Using HSE06 in the unnamed plane-wave code, I search for the pressure that gives Nb4VSe8 (P6_3/mmc) a maximum atomic spin moment of 1.855 μB, with a tolerance of 0.008 μB. The crystal structures used here had been relaxed beforehand with r2SCAN. The available settings are 0, 2, 4 and 8 GPa. I cannot run the calculation at any other value.

Starting at 2 GPa, I get 1.894 μB. This is too high. To learn which way to move, I run a second point at 4 GPa, which gives 1.853 μB. With that, the target is met and no further runs are needed.